InN (wurtzite): search over pressure for a target lattice parameter a

The question was at which pressure the lattice parameter a of InN (wurtzite) came to 3.4561 Å, within 0.0060 Å. This was answered by PBEsol calculations in Quantum ESPRESSO. Only the settings 0, 5, 10, 15 and 20 GPa were available for runs.

A first calculation at 0 GPa gave 3.5311 Å.

Since the value was too high and pressure usually shortens the lattice parameters, the setting was moved to 5 GPa. That run gave 3.4926 Å.

From a straight line through the last two points, the target lay at about 9.7 GPa. At 10 GPa, the nearest available setting, the result was 3.4597 Å.

The search ended here, since the result was inside the tolerance. Total: three runs.